**Targeting a specified minimum direct gap in W3MoO12 (I4mm) through control of strain along [100] under uniaxial stress**

At what strain along [100] under uniaxial stress does W3MoO12 (I4mm) attain a minimum direct gap of 1.093 eV, to within 0.007 eV? Calculations with G0W0@r2SCAN in VASP 6.6.1 are used to answer this. All structures were first relaxed using r2SCAN, and the present calculations were performed on these relaxed structures. Within this study, a crystal can be evaluated at -2.4, -1.2, 0, +1.2 and +2.4 % only.

At +1.2 %, the initial calculation yields 1.053 eV. The result lies below the target. To establish which way to proceed, the calculation is repeated at -1.2 %, with the result 1.129 eV. A linear estimate from the last two runs places the target near -0.1 %. The closest setting available is 0 %, which yields 1.093 eV. This is within the tolerance around the target, and no further runs are needed. The search required three runs in total.